Using PBE+D3(BJ) in GPAW 26.7.0, we looked for the thickness of a film with (010) faces at which the electron affinity of AlGa2N3 (Imm2) equals 3.65 eV to within 0.01 eV. The geometries were taken from an earlier relaxation with PBEsol. Runs are only possible at the following settings: 4.7, 9.5, 14.2 and 18.9 Å.

At 4.7 Å, the first calculation yields 4.00 eV.

Since the extreme setting we began with gave a value that was too high, the search could only proceed in one direction. Running 9.5 Å next gave 3.72 eV.

The last step went the right way but not far enough, so the next run goes further, to 14.2 Å. It gives 3.68 eV.

That moved in the right direction without reaching the target, so we continue to 18.9 Å and get 3.65 eV.

This meets the tolerance, and the search is finished.